This brief searches 9 crystals that contain copper for a maximum zone-centre phonon frequency without LO shift of 129.59 cm⁻¹ within 20.00 cm⁻¹. Candidates are calculated one by one with MACE-MPA-0 in MACE 0.3.16.

Earlier calculations supply the mean nearest-neighbour distance for the candidates, tabulated here.

```
candidate  structure  mean nearest-neighbour distance (Å)
FeCuRe2         Pmm2                                2.625
CuAgIrRu        P3m1                                2.660
Zn6CuO7         Imm2                                1.994
CuAgSn8         C222                                2.815
AlCuRu2         Pmm2                                2.612
CeGdCuO4        Cmcm                                2.177
AlInCu2O5   P6_3/mmc                                1.968
Al4CoCuO8      F-43m                                1.942
AlCuSn2O6         R3                                1.996
```

For crystals that contain copper, earlier data link a larger mean nearest-neighbour distance to a lower maximum zone-centre phonon frequency without LO shift in most cases, and this steers the selection.

A first calculation, for CeGdCuO4, gives 527.85 cm⁻¹.

Above target. Next is CuAgSn8, whose mean nearest-neighbour distance is larger, at 2.815 Å. It returns 132.20 cm⁻¹.

That matches the target of 129.59 cm⁻¹ within the tolerance, so this is the crystal looked for, found after two runs.